The question is which of 13 crystals that contain iron has a net spin moment per atom of 1.49 μB, within 0.06 μB. I calculated the net spin moment per atom one candidate at a time with vdW-DF-C09 in SIESTA 5.4.2. For each candidate, the density of states near the Fermi level is known from earlier calculations and is shown below.

```
candidate,structure,DOS within 0.2 eV of the Fermi level (states/eV per atom)
FeMoSbP,Pm,0.8
FeCoNiPt,Pmm2,1.0
Cr3Fe3Sn2,P-6m2,0.7
Ti2FeTe3Se,Cm,1.1
KFeF3,I4/mcm,0.8
Fe2Ni,antifluorite,1.1
Ca2Fe2S2OF2,I4/mmm,0.5
FeMoPbP,Pm,0.5
CaFeCO2,P4/mmm,0.4
Fe4N,Pm-3m,1.3
FePt,R-3m,0.8
FeSnS3,R3m,0.8
Fe3Si,Cu3Au type,0.9
```

Earlier results for crystals that contain iron suggest that the net spin moment per atom is mostly larger when the density of states near the Fermi level is higher. That guided my choice.

1. The first candidate is FeMoPbP, and its net spin moment per atom comes out as 0.23 μB.
2. The value is too low, so Fe3Si is tried next for its higher density of states near the Fermi level of 0.9 states/eV per atom. It gives 1.52 μB.

This crystal is the one I was searching for.